Adjusting the pressure to set the lattice parameter a of Li2S (antifluorite)

The question was at which pressure the lattice parameter a of Li2S (antifluorite) would reach 5.218 Å, within 0.030 Å. Calculations with PET-OMAD-S in UPET were used to answer it. Only the settings 0, 5, 10, 15 and 20 GPa were open to calculation.

The first run, at 0 GPa, gave 5.652 Å.
So far the result had been too high. It is known that pressure usually shortens the lattice parameters. The search therefore moved to 10 GPa, and this gave 5.332 Å.
A straight line through the last two runs reached the target at about 13.6 GPa. The nearest available setting was 15 GPa, which gave 5.227 Å.
The result was therefore close enough to the target of 5.218 Å, and no further runs were made.

The runs described above are listed in the table below in the order in which they were carried out.

\begin{tabular}{lr}
\hline
pressure (GPa) & a (Å) \\
\hline
0 & 5.652 \\
10 & 5.332 \\
15 & 5.227 \\
\hline
\end{tabular}